### Finding the biaxial strain in the (001) plane that gives GeO2 (rutile) a chosen minimum direct gap

Using PBEsol in Quantum ESPRESSO, we look for the biaxial strain in the (001) plane at which GeO2 (rutile) reaches a minimum direct gap of 1.836 eV, allowing a deviation of 0.020 eV. We cannot choose the setting freely, because runs are possible only at -3.6, -2.4, -1.2 and 0 %.

We start at -1.2 % and obtain 1.694 eV.

This value lies below the target. One run alone does not tell us in which direction to go, so we try -2.4 % next and obtain 1.833 eV.

With this value inside the tolerance, the search is complete after two runs.